# Target effective hole mass among crystals of space group C2/m

The aim is to find which of 13 crystals of space group C2/m has an effective hole mass of 0.389 mₑ, within 0.070 mₑ. The effective hole mass is calculated with r2SCAN in GPAW, one candidate at a time. Each candidate's band gap, as obtained in earlier calculations, is given in the table.

```
candidate   band gap (eV)
TlAg3Se2            0.659
Hf2SiGeO8           2.200
SiGe3O8             3.070
Ca6Si2SO            0.903
Ca2HgC3N6           2.022
HfTi3O8             2.344
Li2YScS4            2.109
Na2TaO3             1.001
V2Cd2O7             2.815
In2CoAg3O6          1.032
Li2ScSbS4           1.325
AlB5O               0.905
Li2ScAsS4           1.843
```

Earlier results for crystals of space group C2/m show that those with a larger band gap mostly have a larger effective hole mass, which guides the choice.

The effective hole mass of Ca2HgC3N6, the first candidate, comes out as 0.928 mₑ. The value is above the target. A candidate with a smaller band gap, Li2ScSbS4 at 1.325 eV, gives 0.587 mₑ. Linear estimation from the last two results suggests a band gap near 0.920 eV. Among the remaining crystals, AlB5O with 0.905 eV is closest and gives 0.356 mₑ. This is within tolerance of the target, 0.389 mₑ, so this crystal is the one sought. The search took three runs.